## The lattice parameter a of CaHg (CsCl type) as a function of share of Hg replaced by Cd

For CaHg (CsCl type), we seek the share of Hg replaced by Cd at which the lattice parameter a equals 5.1982 Å within 0.0020 Å, using LDA calculations in GPAW 26.7.0. For reference, the available settings are 0, 33.3, 66.7 and 100 %, and no others.

At 0 %, the first calculation yields 5.1879 Å. Since the first run already used the outermost setting and fell short, only one side of the range is left to try. With 66.7 %, the value comes out at 5.2125 Å. A linear estimate from the last two runs puts the target near 28 %. The closest setting that can be used is 33.3 %, and it gives 5.1976 Å. The value is now close enough to 5.1982 Å, and the search ends after three runs.

Below, the runs described in this text are set out in the order they were done.

| share replaced (%) | a (Å) |
|---|---|
| 0 | 5.1879 |
| 66.7 | 5.2125 |
| 33.3 | 5.1976 |